Crystals of space group P3m1 that contain selenium screened for maximum zone-centre phonon frequency without LO shift

Target: a maximum zone-centre phonon frequency without LO shift of 517.18 cm⁻¹, within 10.00 cm⁻¹. Candidates: 12 crystals of space group P3m1 that contain selenium. Method: PET-OMat-S+D3(BJ) in UPET 0.3.1, one candidate per run.

Values of mean nearest-neighbour distance for each candidate, from earlier calculations, are listed below.

| candidate | mean nearest-neighbour distance (Å) |
|---|---|
| Zn2BeSeS2 | 2.2590 |
| GaIn3TeSe3 | 2.6587 |
| Zr4Se3S5 | 2.6004 |
| ZnBeTeSe | 2.3281 |
| Mg6Te2Se3S | 2.5674 |
| Ga2TeSe | 2.5159 |
| Mg3Te2Se | 2.6673 |
| GaIn3Se2S2 | 2.5578 |
| Hf3SeS5 | 2.5518 |
| Be3HgSeS3 | 2.1536 |
| Ga8Se5S3 | 2.4263 |
| BiSbSe2 | 2.8893 |

In earlier results for crystals of space group P3m1 that contain selenium, mean nearest-neighbour distance and maximum zone-centre phonon frequency without LO shift mostly change in opposite directions. Candidates are chosen accordingly.

1. For Mg3Te2Se, the first candidate, the calculated maximum zone-centre phonon frequency without LO shift is 318.20 cm⁻¹.
2. The result falls short of the target. The next candidate has a smaller mean nearest-neighbour distance: ZnBeTeSe (2.3281 Å), which gives 520.36 cm⁻¹.

This meets the target of 517.18 cm⁻¹, so the search ends with this crystal after two runs.